The question is at which shear strain between [0001] and [11-20] the minimum direct gap of GaN (wurtzite) reaches 1.68 eV, within 0.01 eV. This can be answered with calculations using PBE in VASP. Of all the settings one might want, only 0, +1.8, +3.6 and +5.4 % can actually be computed.

At 0 % the result is 1.71 eV.

The first run used a setting at one end of the range, and its value came out too high. That leaves only the settings on one side, so the next run uses +1.8 %. It gives 1.68 eV. That falls within the tolerance around the target, which ends the search.